To find the share of Si replaced by Ge at which W2MoSi6 (C222) attains a lattice parameter b of 8.1976 Å, within 0.0200 Å, we performed a series of LDA calculations with VASP 6.6.1. Since runs are possible only at 0, 16.7, 50, 83.3 and 100 %, the answer is restricted to these values.

At 50 %, the initial run gives 8.0759 Å.

As this falls short of the target and the direction of the dependence was not yet known, we made a second run at 83.3 % and obtained 8.2073 Å. This value lies within the tolerance, so the search was complete after two runs.